We have 13 crystals that contain germanium and want the one with a minimum direct gap of 1.114 eV, allowing 0.050 eV. The minimum direct gap is calculated with HSE03 in VASP for one candidate at a time. The atomic positions and cell shapes were relaxed with r2SCAN+rVV10 first. We already know the mean atomic mass of all candidates. They are listed below.

```
candidate          mean atomic mass (u)
InGeSbTe4 (R3m)                  117.09
InGe2SbTe5 (P3m1)                113.32
ScGe2BiTe5 (R3m)                 115.24
CdGeO2 (P4/nmm)                   54.26
GeBiSb3S7 (P3m1)                  72.61
GeSb4Te7 (P-3m1)                 121.07
GeSnTeSe (Pmc2_1)                 99.48
GeBi2Se4 (R3m)                   115.21
Zn3GeO4 (R3m)                     41.60
Ge2SeS (Amm2)                     64.07
GeSb2Se4 (R3m)                    90.29
In2Ge2S5 (P-3m1)                  59.47
ScGe2BiS5 (R3m)                   62.17
```

We pick candidates with one trend in mind. In earlier results for crystals that contain germanium, a higher mean atomic mass mostly came with a smaller minimum direct gap. Starting with InGeSbTe4, we get a minimum direct gap of 0.895 eV. Since we are below the target, we move to a lower mean atomic mass and try GeSnTeSe, with a mean atomic mass of 99.48 u. This gives 0.911 eV. The value is too low, so we choose GeSb2Se4, which has a lower mean atomic mass of 90.29 u. The calculation gives 0.318 eV. GeSb2Se4 does not follow the rule of thumb and moves us away from the target. The mean atomic mass is only a rough guide, so we carry on. We need a higher result, which points to a lower mean atomic mass. CdGeO2, with 54.26 u, gives 2.321 eV. From a linear estimate based on the last two runs, the target should lie at a mean atomic mass near 75.97 u. The closest candidate left is GeBiSb3S7, with 72.61 u. Its result is 0.776 eV. The last two results, joined by a straight line, point to a mean atomic mass of about 68.60 u. Among those left, Ge2SeS is closest at 64.07 u. It gives 1.118 eV. The result is within the tolerance, and this crystal is the one the search was after.